# Tuning the band gap of AlInO3 (R3c) by strain along [1-100] under uniaxial stress

The strain along [1-100] under uniaxial stress at which the band gap of AlInO3 (R3c) equals 2.45 eV within 0.01 eV is sought. Calculations are carried out with PW91 in VASP 6.6.1. Prior to these calculations, all structures were relaxed with PBEsol. No setting other than -1, 0, +1 and +2 % can be used in a run.

The search is started at 0 %, where 2.54 eV is found.

Because a single run gives no indication of how the setting should be changed to lower the value, a second run is performed at +1 %. The result is 2.50 eV.

A linear estimate places the target at about +2.2 %. Since +2 % is the nearest setting available, the next run is made there, with a result of 2.45 eV.

This result is accepted as within the tolerance, and the search is concluded.

All runs described above are listed in the table below in the order in which they were carried out.

| strain (%) | band gap (eV) |
|---|---|
| 0 | 2.54 |
| 1 | 2.50 |
| 2 | 2.45 |